Goal: the pressure where MgAu (CsCl type)'s density comes to 11.49 g/cm³, within 0.08 g/cm³. Calculations are done with PET-MAD-S 1.6 in UPET 0.3.1. The available settings are 0, 5, 10 and 15 GPa, and no others.

At 0 GPa, the first run gives 10.43 g/cm³.

The value so far is too low. We know that pressure raises the density. So the next setting is 10 GPa. It gives 11.53 g/cm³. Result: 10 GPa gives 11.53 g/cm³. This is close enough to 11.49 g/cm³. In total, two runs were made.